**Tuning the biaxial strain in the (001) plane to reach a chosen in-plane stress for Zn2HgSn3P6 (P-4m2)**

Using PET-OMat-S in UPET, we searched for the biaxial strain in the (001) plane at which the in-plane stress of Zn2HgSn3P6 (P-4m2) equalled −3.2 GPa within 0.3 GPa. Runs could be carried out only at -3, -1.5, +1.5 and +3 %, so the search was restricted to these settings.

We began at +1.5 % and obtained 1.3 GPa. Given a value that was too high, and given that more stretching needs more tensile stress, the search moved to −3 %. The calculation returned −3.0 GPa. The result was close enough to −3.2 GPa, within the tolerance, and the search stopped here.